A value of the strain along [001] under uniaxial stress is looked for at which the mean nearest-neighbour distance of Hf3NbO8 (Pmm2) lies within 0.0005 Å of 2.0593 Å. The calculations are done in UPET 0.3.1 with PET-OMAD-S. It should be kept in mind that runs are possible at -2.25, -1.5, -0.75 and 0 % and at no other settings.

First, the calculation is run at 0 %, giving 2.0527 Å. The search was started at an extreme setting, and the result came out too low. Only one direction is left open. With -0.75 %, the next run yields 2.0558 Å.

A straight line through the last two runs reaches the target at about -1.60 %. The nearest setting available is -1.5 %, where 2.0591 Å is obtained. This is within the tolerance, so the search is complete.